## Looking through crystals that contain indium for a crystal with a given minimum direct gap

We search 17 crystals that contain indium for one with a minimum direct gap of 1.66 eV to within 0.20 eV, running HSEsol calculations in VASP one candidate at a time. We took structures that had already been relaxed with PBE.

The candidates and their mean atomic mass, which is known in advance, are as follows.

| candidate | structure | mean atomic mass (u) |
|---|---|---|
| ScAlIn2N4 | P3m1 | 44.70 |
| Sc2AlInN4 | Cmmm | 35.97 |
| ScAlInN3 | P3m1 | 38.13 |
| AlInSbAs | Pmm2 | 84.62 |
| ScInO3 | R32 | 41.55 |
| AlGaIn2As4 | Cm | 78.25 |
| AlIn5N6 | R3 | 57.09 |
| NaSrIn3P4 | P-43m | 64.33 |
| V3In3N8 | P-6 | 43.52 |
| GaIn2N3 | I-4m2 | 56.90 |
| AlGa3InAs5 | Imm2 | 72.56 |
| In2Si2O7 | C2/m | 36.16 |
| Sc3InN4 | C2/m | 38.21 |
| GaInAsP | P3m1 | 72.61 |
| AlIn2AsP2 | P3m1 | 65.58 |
| AlIn3N4 | P3m1 | 53.43 |
| In4As3P | Amm2 | 89.38 |

We let earlier results for crystals that contain indium guide the choice. In those, the ones with a higher mean atomic mass mostly have a smaller minimum direct gap.

The search begins with AlIn3N4, which gives 1.12 eV.

Since the result is below the target, we pick a crystal with a lower mean atomic mass, namely ScAlIn2N4 (44.70 u). It gives 1.82 eV.

This is close enough, so the search ends with this crystal after two runs.